## Choice of strain along [010] under uniaxial stress for a target mean nearest-neighbour distance of AlGaIn8As10 (Cm)

Runs with PET-OMAD-S in UPET determine at which strain along [010] under uniaxial stress the mean nearest-neighbour distance of AlGaIn8As10 (Cm) comes to 2.5552 Å, within 0.0007 Å. Only the settings -2, -1, 0, +1 and +2 % are accessible to the calculations.

The run at 0 % comes first and gives 2.5641 Å.

The current value is too high, and stretching a crystal usually moves its atoms apart. The search therefore moves to -2 %, which yields 2.5554 Å. This satisfies the target within tolerance, and the search ends.